The task is to find the pressure that brings the minimum direct gap of BN (zinc blende) to 8.85 eV, within 0.01 eV. Each run uses PBEsol in VASP. Only the settings 0, 5, 10 and 20 GPa are available for this search.

Starting at 0 GPa, the calculation gives 8.79 eV. The first result, from a setting at the end of the range, lies below the target. The remaining settings all lie on one side, and the search picks 10 GPa from them. This run returns 8.91 eV. A straight line through the last two runs reaches the target at about 5.0 GPa. The nearest available setting is 5 GPa, and it gives 8.85 eV. This meets the target of 8.85 eV within the tolerance, so no further run follows.